The search asks which of 12 crystals of space group Amm2 has a density of 7.17 g/cm³, within 0.20 g/cm³. The density is calculated with PBE in Quantum ESPRESSO, one candidate at a time. The known mean atomic masses of the candidates are given in the table that follows.

| candidate | mean atomic mass (u) |
|---|---|
| NaTaO3 | 50.39 |
| KScTi2O6 | 27.58 |
| ZrHf2MoO8 | 56.01 |
| KLaTi2O6 | 36.97 |
| Au2PbBiP | 168.22 |
| Mn3Co3Ge2 | 60.86 |
| CdSn2Pb3Te6 | 144.75 |
| Nb2Co3Mo3 | 81.31 |
| RuWO5 | 52.13 |
| Ga3InSb2As2 | 89.67 |
| KYTi2O6 | 31.97 |
| Sr2TiSnO6 | 43.78 |

The choice of candidates followed a trend seen in earlier results for crystals of space group Amm2, where a higher mean atomic mass mostly comes with a higher density.

A first calculation, for Au2PbBiP, returns 9.68 g/cm³.

The result is too high. A crystal with a lower mean atomic mass is chosen next, namely Ga3InSb2As2, with 89.67 u, and the calculation gives 5.26 g/cm³.

Since the value lies below the target, the search moves to a higher mean atomic mass and takes CdSn2Pb3Te6 (144.75 u), which yields 7.19 g/cm³.

This crystal is the one that was looked for, and the search stopped here.